This section determines, by LDA calculations in FLEUR, the biaxial strain in the (001) plane for which the band gap of CaSiO3 (cubic perovskite) is 4.07 eV, within 0.01 eV. These calculations used structures relaxed in advance with HSE06. Calculations can be carried out only at the following settings: -2.25, -1.5, -0.75 and 0 %.

Starting at 0 %, the calculation gives 3.90 eV. The value from the first run was too low, and that run already used an extreme setting. So the search can only go one way. -0.75 % comes next and gives 3.98 eV. Drawing a straight line through the two latest results gives about -1.59 % for the target. The run is made at -1.5 %, the nearest available setting, and yields 4.07 eV. This result lies within the tolerance, and the search ended.

The runs described above are listed in the following table in the order in which they were carried out.

```
strain (%)	band gap (eV)
0	3.90
-0.75	3.98
-1.5	4.07
```